In this example we search among 11 crystals of space group I-4m2. The goal is an elastic constant C13 of 127.4 GPa, within 3.0 GPa. We run PET-OMat-S calculations in UPET 0.3.1, one candidate after another.

Here is a table of the volume per atom for all candidates. The values come from earlier calculations.

```
candidate   volume per atom (Å³)
Ga2InSbP2                  25.65
TaSi2BiO8                  11.82
Cd5TeSe2S2                 29.52
GeSn3C2                    20.39
ErSbO4                     15.04
Ti4CS                      15.37
Mg5Se3S2                   25.36
LaCoAgGe2                  19.44
Ga2TlP3                    23.16
Si4SnC5                    11.52
MnCoB2                      8.03
```

Earlier work on crystals of space group I-4m2 gives us a hint. If the volume per atom is larger, the elastic constant C13 is mostly lower. We follow this hint when choosing. We start with Mg5Se3S2. The calculation gives 42.4 GPa. The result is below what we want. We turn to TaSi2BiO8, which has a smaller volume per atom of 11.82 Å³. Its calculation gives 126.3 GPa. So this crystal matches the target of 127.4 GPa. We can stop the search now.